The task is to find, among 14 crystals of two elements, a crystal with a shear modulus of 68 GPa, within 3 GPa. Candidates are calculated one at a time with PBEsol in VASP 6.6.1. The volume per atom of each candidate is known from earlier calculations and is listed below.

```
candidate,structure,volume per atom (Å³)
NiPd,P4/nmm,12.6
TiAl,P2/m,15.9
Rh3Ir,Cu3Au type,13.6
Nb2Si,CdI2 type,17.2
TaAl5,P6_322,16.0
HfZn3,Fm-3m,15.4
Zn3Pd,P-6m2,14.2
Si3Sb4,P-43m,27.3
CdSe,NiAs type,22.7
Al5Mo,P6_322,15.2
HfSe2,Pca2_1,22.1
BaGa2,P6/mmm,28.0
ScGa3,Cu3Au type,16.6
ScAu4,I4/m,17.2
```

Earlier results for crystals of two elements show that a larger volume per atom mostly comes with a lower shear modulus. This trend guides the choice of candidates.

For Nb2Si, the first candidate, the shear modulus comes out as 43 GPa. Since the value falls short of the target, a crystal with a smaller volume per atom is chosen next. This is Al5Mo, at 15.2 Å³, which gives 100 GPa. With the result too high, the search turns to a larger volume per atom. ScGa3, with 16.6 Å³, gives 44 GPa. Drawing a straight line through the two latest results gives a volume per atom of roughly 16.0 Å³. Among the candidates left, TaAl5 (16.0 Å³) is closest and gives 68 GPa. This crystal therefore meets the criterion, and the search stops after four runs.